For SiO2 (P4_12_12), the share of Si replaced by Nb was sought at which the lattice parameter a equalled 5.1411 Å to within 0.0080 Å. The lattice parameter a was calculated with PBEsol using the unnamed code. Only the settings 0, 6.25, 12.5 and 25 % were accessible to the calculations.

The initial setting was 25 %, for which 5.2331 Å was obtained.

Because the opening run sat at an extreme of the range and its result exceeded the target, the search continued from the one side left open. Setting 12.5 % was tried next and yielded 5.1418 Å.

This met the target of 5.1411 Å within the tolerance, and no further runs were made.